For ZnCd2Te2Se (P3m1), we look for the biaxial strain in the (10-10) plane giving a volume per atom of 29.847 Å³, accepting results within 0.050 Å³. The calculations use PBEsol in VASP. The permitted settings are fixed at -1.6, -0.8, 0, +0.8 and +1.6 %, and no other values can be requested.

A first calculation at 0 % returns 30.072 Å³. Because stretching a crystal usually gives it more volume and the current value is too high, the workflow selects -0.8 % as the next setting. It returns 29.835 Å³.

The result is close enough to 29.847 Å³, and the search stops here after two runs. For reference, interpolating between runs places exactly 29.847 Å³ at around -0.759 %.